This search covers 9 crystals that contain magnesium and looks for an effective hole mass of 1.1 mₑ within 0.1 mₑ, using r2SCAN as implemented in the unnamed plane-wave code for one candidate after another. The following table collects the band gap of the candidates from earlier calculations.

```
candidate          band gap (eV)
MgTe (NiAs type)            1.40
Mg2ZnCdO4 (Pmm2)            1.96
Mg3Hg3SeS5 (P3m1)           0.50
Mg2GeSnAs2P2 (C2)           1.55
MgZnCd2Te4 (Amm2)           1.50
LiMg4B3N6 (Im-3m)           1.93
BaMgTi2O6 (R3m)             3.00
MgGeS3 (R-3)                1.23
MgZnAlCuTe4 (I-4)           1.85
```

For crystals that contain magnesium, earlier results show an effective hole mass that is mostly larger where the band gap is larger. We let this guide which candidate to try.

Our first calculation is for Mg2ZnCdO4: 1.3 mₑ. Above target, so we go to MgZnCd2Te4, whose band gap is smaller at 1.50 eV. Result: 0.3 mₑ. The linear estimate says a band gap of about 1.87 eV. We pick MgZnAlCuTe4, whose band gap of 1.85 eV is the closest available, and obtain 0.4 mₑ. Too low. The next candidate is LiMg4B3N6, with a larger band gap of 1.93 eV, and it gives 1.1 mₑ. This is within the tolerance, so the search ends with this crystal after four runs.